One candidate at a time, the maximum zone-centre phonon frequency without LO shift is calculated with PBEsol in VASP until one of 8 crystals of space group P3m1 that contain hydrogen gives 1960.8 cm⁻¹ within 30.0 cm⁻¹. Candidates and their mean nearest-neighbour distance from prior calculations:

```
candidate	mean nearest-neighbour distance (Å)
CaGaSnH	2.142
GaSnPbH	2.169
BaSiBH	1.792
SrGaSnH	2.173
CaAlSiH	2.090
BaGaSnH	2.202
CdSnPbH2	2.011
CaGeBH	1.729
```

Earlier results for crystals of space group P3m1 that contain hydrogen show that a larger mean nearest-neighbour distance mostly goes with a lower maximum zone-centre phonon frequency without LO shift. This guides the choice of the next candidate.

Starting with BaGaSnH, the maximum zone-centre phonon frequency without LO shift comes out as 1173.4 cm⁻¹. Since the value is below the target, BaSiBH follows, with its smaller mean nearest-neighbour distance of 1.792 Å. It gives 1973.7 cm⁻¹. The target was 1960.8 cm⁻¹, and this crystal meets it. Search stopped after two runs.